**Matching a required mean nearest-neighbour distance within a set of crystals of space group P6_3mc**

Search over 11 crystals of space group P6_3mc for a mean nearest-neighbour distance of 2.4374 Å, to within 0.0300 Å. Calculations: rev-vdW-DF2 in VASP, one crystal at a time. The table gives the mean atomic mass of every candidate, already known before the search.

| candidate | mean atomic mass (u) |
|---|---|
| GeSeS | 61.22 |
| In2CuS4 | 60.20 |
| BiTeCl | 124.01 |
| GaInS2 | 62.17 |
| SnSe | 98.84 |
| ZnPbSeS | 95.90 |
| SnO2 | 50.24 |
| MgPbSeS | 85.63 |
| HgPbSeS | 129.71 |
| PbI2 | 153.67 |
| GePb4C3 | 117.18 |

Guide for the search: among crystals of space group P6_3mc, the mean atomic mass and the mean nearest-neighbour distance have mostly risen together in earlier results, a higher mean atomic mass going with a larger mean nearest-neighbour distance.

Run 1: PbI2, with a mean nearest-neighbour distance of 3.2499 Å. That is above the target. Moved to a lower mean atomic mass with GaInS2, at 62.17 u. Result: 2.4503 Å. Match found: this is the crystal that was looked for. Search closed.